Aim: find which of 14 crystals that contain gallium has an effective electron mass of 0.311 mₑ, within 0.010 mₑ. The effective electron mass is calculated with rSCAN in VASP, one candidate at a time. The structures used here come from a relaxation with PBEsol. That step came first. Known values of band gap from earlier calculations are given in the table for each candidate.

| candidate | structure | band gap (eV) |
|---|---|---|
| AlGa3O6 | Cm | 3.354 |
| GdGa3O6 | Cm | 2.784 |
| AlGa3In2As3P3 | Cm | 1.164 |
| Mg2Sc2AlGaO8 | Pm | 4.327 |
| Sc2GaInO6 | P-3m1 | 2.773 |
| GaInN2 | P6_3mc | 0.619 |
| Al3Ga4As7 | R3m | 1.325 |
| AlGa3In2As5P | Cm | 0.829 |
| GaIn3O6 | R32 | 1.993 |
| Al3Ga3InAs7 | Cm | 1.307 |
| Ga2AsP | Cm | 1.375 |
| Ga2InAs2P | Imm2 | 0.764 |
| AlGaIn2O6 | P-6m2 | 2.450 |
| ScGa3O6 | R3 | 4.017 |

The choice uses a trend seen before in crystals that contain gallium. Crystals of this kind with a larger band gap mostly have a larger effective electron mass.

The first candidate, Ga2AsP, gives 0.168 mₑ. This is too low. The next choice is Sc2GaInO6, whose band gap is larger, at 2.773 eV. It gives 0.316 mₑ. It matches 0.311 mₑ within the tolerance. The search ends with this crystal.